At what strain along [100] under uniaxial stress does the volume per atom of Co2NiPt5Si8 (Cm) come to 13.63 Å³, within 0.01 Å³? I answered this with PBEsol calculations in VASP. Because the available runs cover just -1, 0, +1 and +2 %, the question can only be answered to the resolution of these settings.

Starting at 0 % gives a value of 13.59 Å³. It is known that stretching a crystal usually gives it more volume. As the result up to this point was too low, this pointed towards +2 %, which gave 13.68 Å³. The last two runs, joined by a straight line, point to about +0.9 %. At +1 %, the closest setting to that, the value is 13.63 Å³. The result is within the tolerance of the target, so the search finished after three runs.